We look for a crystal among 13 crystals that contain arsenic whose density is 4.7 g/cm³, to within 0.2 g/cm³. Each candidate is calculated in turn with MS-B86bl, using VASP 6.6.1.

To guide the choice, the table below gives the known mean atomic mass of every candidate.

| candidate | mean atomic mass (u) |
|---|---|
| GaInAs2 (P4/mmm) | 83.60 |
| ZnSiAs2 (I-42d) | 60.83 |
| Ga3InAs4 (Pm-3m) | 77.96 |
| MgAuAs (P6_3mc) | 98.73 |
| Ga4AsN3 (P-43m) | 49.48 |
| GaAs (zinc blende) | 72.32 |
| B4As3P (Cm) | 37.37 |
| Ga2InSb2As (I-4m2) | 95.45 |
| CaSiAs2 (I-42d) | 54.50 |
| AlIn3As3N (P3m1) | 76.28 |
| Ga2AsN (P-4m2) | 57.09 |
| WAs2 (C2/m) | 111.23 |
| Ga2InBi2As (I-4m2) | 124.52 |

The choice of candidates is guided by earlier results for crystals that contain arsenic, in which a higher mean atomic mass mostly came with a higher density. A first calculation, for Ga2AsN, yields 5.7 g/cm³. To bring the value down, we go to a lower mean atomic mass. The candidate Ga4AsN3, at 49.48 u, gives 5.8 g/cm³. Contrary to the rule of thumb, Ga4AsN3 lies further from the target than before. So the mean atomic mass does not decide alone, and we go on. Since the value is too high, the next candidate is B4As3P, with a lower mean atomic mass of 37.37 u. Its result is 4.7 g/cm³. This crystal therefore meets the requirement, which completes the search.